We look for a crystal with an effective electron mass of 0.68 mₑ, within 0.03 mₑ, among 10 crystals of four elements. Candidates are calculated one at a time with PBE, using CP2K 2026.2. The table below lists the minimum direct gap of every candidate, taken from earlier calculations.

| candidate | structure | minimum direct gap (eV) |
|---|---|---|
| AlGa2P2N | Imm2 | 0.36 |
| AlAgTeSe | Cc | 1.04 |
| LaYSc2O6 | P-3m1 | 3.20 |
| Cs2Y2S3O | Pm | 2.04 |
| CsYTi2O6 | P4/mmm | 1.70 |
| Al2Ag2TeSe3 | C2 | 0.99 |
| CaZrMoO6 | P312 | 2.75 |
| LiTa2AgO6 | Cmmm | 1.79 |
| CaLa2SnO6 | P2_1/c | 3.90 |
| Al7GaAs4P4 | Pmm2 | 1.37 |

The selection is guided by a trend seen in earlier results for crystals of four elements: a larger minimum direct gap mostly comes with a larger effective electron mass.

We start with AlAgTeSe, which gives 0.11 mₑ. The result is below the target. We therefore move to a crystal with a larger minimum direct gap, namely Cs2Y2S3O (2.04 eV), which gives 0.53 mₑ. A linear estimate from the last two results places the target near a minimum direct gap of 2.40 eV. The closest remaining candidate is CaZrMoO6 (2.75 eV), which gives 2.01 mₑ. Summary of the search: no match was found. The minimum direct gap of the wanted crystal is expected to lie between 2.04 eV and 2.75 eV, based on the values obtained so far and the selection rule. The untried candidates all fall outside this range. The closest computed value is 0.53 mₑ, for Cs2Y2S3O.